At which biaxial strain in the (110) plane does the volume per atom of KMgP (P4/nmm) come to 24.649 Å³, within 0.090 Å³? We determine this with PBE in CP2K 2026.2. Calculations are possible at -4.5, -3, -1.5 and 0 % and at no intermediate or further settings.

Our first run uses 0 % and returns 25.888 Å³.

The value so far is too high. Since stretching a crystal usually gives it more volume, the next run moves to -3 %, which gives 24.679 Å³. This value, 24.679 Å³ at -3 %, falls within the tolerance, so two runs suffice to reach 24.649 Å³.